# Finding the strain along [010] under uniaxial stress at which Si5GeN8 (Pm) reaches a target minimum direct gap

The task is to find the strain along [010] under uniaxial stress at which Si5GeN8 (Pm) has a minimum direct gap of 3.95 eV, to within 0.01 eV. Each run uses PBE in GPAW 26.7.0. Runs can only be done at -1, 0, +1 and +2 %. Nothing in between is available.

We start at 0 % and obtain 4.11 eV. This is too high, and a single run does not show which way to go. A second run at +1 % gives 4.04 eV. The linear estimate from the last two runs puts the target near +2.3 %. We run at +2 %, the closest setting, and obtain 3.95 eV. This lies within the tolerance, and the search ends.

The table lists all runs described above, in the order in which they were made.

| strain (%) | minimum direct gap (eV) |
|---|---|
| 0 | 4.11 |
| 1 | 4.04 |
| 2 | 3.95 |